## Tuning the mean nearest-neighbour distance of Ga2PN (P-4m2) by strain along [100] under uniaxial stress

The mean nearest-neighbour distance of Ga2PN (P-4m2) should come to 2.1168 Å, within 0.0010 Å. I search over the strain along [100] under uniaxial stress, with PBE in VASP 6.6.1. The available settings are -3.6, -2.4, -1.2 and 0 %, and nothing in between.

I begin with 0 % and get 2.1278 Å. The value so far is too high. Since stretching a crystal usually moves its atoms apart, I moved to −2.4 %, which gave 2.1136 Å. The target sits between the results at −2.4 % and 0 %. So I run −1.2 %. Result: 2.1208 Å. Neither −2.4 % nor −1.2 % is within the tolerance, although the target falls between their results. Closest: −2.4 %, giving 2.1136 Å. Linear interpolation puts 2.1168 Å at about −1.9 %.